**Finding the strain along [1-100] under uniaxial stress that gives HfMoN2 (P-6m2) a chosen Fermi velocity**

Target: a Fermi velocity of 2.40 ×10⁵ m/s for HfMoN2 (P-6m2), within 0.03 ×10⁵ m/s. The setting to vary is the strain along [1-100] under uniaxial stress. All runs use PBE in VASP 6.6.1. Settings are fixed in advance. They are -3, -2, -1 and 0 %, and runs are possible at these only.

The opening run uses 0 %. It yields 2.34 ×10⁵ m/s. Run one sat at the edge of the available settings. It came out too low. The remaining candidates all lie on one side. Next is -2 %. Its value is 2.62 ×10⁵ m/s. The results at -2 % and 0 % bracket the target. So -1 %, which lies between, is tried next. It gives 2.42 ×10⁵ m/s. This is within the tolerance. The search ends.

The table lists all runs described above. They appear in the order they were made.

| strain (%) | mean Fermi velocity (×10⁵ m/s) |
|---|---|
| 0 | 2.34 |
| -2 | 2.62 |
| -1 | 2.42 |